This page tracks a search through 14 crystals that contain selenium for a density of 9.7 g/cm³ within 0.1 g/cm³, with each candidate calculated separately in MACE 0.3.16 at the MACE-MPA-0+D3(BJ) level. Each candidate's mean atomic mass is known in advance, as shown in the following table.

| candidate | structure | mean atomic mass (u) |
|---|---|---|
| Mg2SeS | P-4m2 | 39.9 |
| In4SeS3 | P3m1 | 79.3 |
| WMoTe2SeS | P3m1 | 107.7 |
| WTeSe | P-6m2 | 130.1 |
| HfSn2Se6 | C2/m | 98.9 |
| ZrTiSe2S2 | P3m1 | 60.2 |
| LiIn2AgSe4 | I-4 | 82.5 |
| WMoSe2S2 | Pm | 83.6 |
| Bi2Sb6Te6SeS5 | Pm | 107.7 |
| Pt2SnSe3S3 | Cm | 93.6 |
| GeSn2Se6 | C2/m | 87.1 |
| Zn4Se3S | R3m | 66.3 |
| Li4GaIn3Se8 | R3m | 67.1 |
| NbCuSe2O7 | Cmcm | 38.8 |

Since earlier results for crystals that contain selenium show that those with a higher mean atomic mass mostly have a higher density, we let the mean atomic mass guide which candidate comes next. The first candidate is Zn4Se3S, and its density comes out as 5.0 g/cm³. Below target. A candidate with a higher mean atomic mass is taken: WTeSe, mean atomic mass = 130.1 u, giving 9.7 g/cm³. With this result the search is complete, as this crystal is the one we set out to find.